The aim is to find which of 9 crystals that contain tellurium has a minimum direct gap of 3.3 eV, within 0.1 eV. The minimum direct gap is calculated for one candidate at a time with HLE17 in VASP 6.6.1. Before the calculations, the structures were relaxed using HSE06+D3. The following table gives the known mean atomic mass of every candidate.

```
candidate	structure	mean atomic mass (u)
W2TeSe2S	P3m1	114.21
Bi2Te3	R-3m	160.15
Sc2Te2S	R-3m	75.43
Bi2Te2S	R-3m	141.04
P2Te2S	R-3m	69.84
Bi2Te3	R3m	160.15
Mg2Ga2Te2S3	P-3m1	59.94
Mg2Al2Te2S3	P-3m1	50.44
Mg2In2Te2S3	P-3m1	69.96
```

Among crystals that contain tellurium, a higher mean atomic mass has mostly gone together with a smaller minimum direct gap in earlier results, and the choice was made accordingly.

Starting with Mg2Ga2Te2S3, the calculated minimum direct gap is 2.4 eV. Too low a value calls for a lower mean atomic mass. The next candidate, Mg2Al2Te2S3 with 50.44 u, gives 3.3 eV. This is the crystal being searched for, and the search ends after two runs.